At which pressure does the lattice parameter a of SiO2 (P3_121) equal 4.60 Å, within 0.01 Å? The question is answered by r2SCAN+D3(BJ) calculations in VASP 6.6.1. The setting can take only the values 0, 3, 6 and 9 GPa, and no others are available for calculation.

The initial run is made at 0 GPa and gives 4.88 Å. At this stage the result was too high. It is known that pressure usually shortens the lattice parameters. Accordingly, the search moved to 3 GPa, where the calculated value was 4.77 Å. A linear estimate from the last two runs places the target near 7.6 GPa. The closest available setting is 9 GPa, which gives 4.61 Å. This result lies within the tolerance, and the search ended.